Finding a suitable Debye temperature among crystals that contain copper

Among 10 crystals that contain copper, we search for one whose Debye temperature equals 259.10 K to within 9.00 K. Each candidate is calculated in turn with PET-OMat-S in UPET 0.3.1.

Earlier calculations provide the mean nearest-neighbour distance for all of the candidates, summarised in the table that follows.

| candidate | structure | mean nearest-neighbour distance (Å) |
|---|---|---|
| Lu2Ga8Cu | P4/mmm | 2.76 |
| Al4NiCuRhRu | Pm | 2.54 |
| NiCuTe2 | P-3m1 | 2.68 |
| ZnGa2CdCu2S6 | P1 | 2.32 |
| Co3Cu | P-3m1 | 2.46 |
| Al2CoCu | Cmme | 2.51 |
| AlCu3Pt | R3m | 2.57 |
| CoCu4Ag3 | Pmm2 | 2.63 |
| MgCu2SiS4 | Pmn2_1 | 2.23 |
| CuAuPd4Sn2 | Pmmm | 2.81 |

For crystals that contain copper, earlier results indicate that the Debye temperature is mostly lower where the mean nearest-neighbour distance is larger. This relation helps in choosing which candidate to try.

The search starts with AlCu3Pt, whose Debye temperature is found to be 332.37 K. Being above the target, this result leads us to Lu2Ga8Cu, which has a larger mean nearest-neighbour distance of 2.76 Å. The calculation returns 256.02 K. This crystal is therefore the one being looked for, and the search stops.